At what biaxial strain in the (100) plane does the density of MnCdTe2 (Pmmm) reach 6.55 g/cm³, to within 0.01 g/cm³? This is answered with a series of CHGNet 0.3.0 calculations in the chgnet package. No intermediate settings are available, as runs are limited to -2, -1, 0, +1 and +2 %.

A first calculation at 0 % returns 6.48 g/cm³.

Because stretching a crystal usually lowers its density and the current value is too low, the workflow selects -2 % as the next setting. It returns 6.55 g/cm³. This lies within the tolerance, so the search ends.